For CdCu2SiTe4 (I-42m), the pressure is to be found at which the maximum zone-centre phonon frequency without LO shift comes to 404.79 cm⁻¹ ± 3.00 cm⁻¹. Each setting is calculated with PBEsol in GPAW. We can perform runs at 0, 2, 4 and 8 GPa, but at no other settings.

Starting at 0 GPa, the result is 351.67 cm⁻¹. The starting setting was the most extreme one available, and the value it produced was too low. It follows that the answer must lie among the settings on one side only. The next step therefore takes 2 GPa, with the result 366.98 cm⁻¹. From the last two results a linear estimate of 6.9 GPa follows. The nearest available setting to this is 8 GPa, which gives 405.08 cm⁻¹. The deviation from the target is now within the tolerance. The search therefore ends after three runs.